Calculations with EAM, carried out in LAMMPS, are used to find the biaxial strain in the (11-20) plane that brings the mean nearest-neighbour distance of NiAg (R-3m) to 2.7304 Å, within 0.0030 Å. Of all possible settings, only 0, +1, +2 and +3 % are covered by calculations.

A first calculation at +2 % returns 2.7000 Å. Since one run cannot show the direction, a second is made at +3 % after this low value. It returns 2.6783 Å.

A straight line through the last two runs reaches the target at about +0.6 %. The nearest available setting is +1 %, which gives 2.7240 Å. The direction was right but the step too small. At 0 %, further on, the result is 2.7303 Å. The search is complete after four runs, since the result lies within the tolerance.